This search looks for the biaxial strain in the (001) plane at which the density of Hf3Nb5C2N6 (Amm2) comes to 10.17 g/cm³, within 0.02 g/cm³, using PET-OMAD-S in UPET 0.3.1. For this question, the workflow performs runs at -1, 0, +1 and +2 % and at no intermediate setting.

A first run at -1 % returns 10.56 g/cm³. The current result is too high, and stretching a crystal usually lowers its density. The next run therefore uses 0 % and yields 10.43 g/cm³. From a linear estimate on the last two points, the target lies at about +2.0 %. The run at the nearest setting, +2 %, gives 10.16 g/cm³. That is within the tolerance, which ends the search after three runs.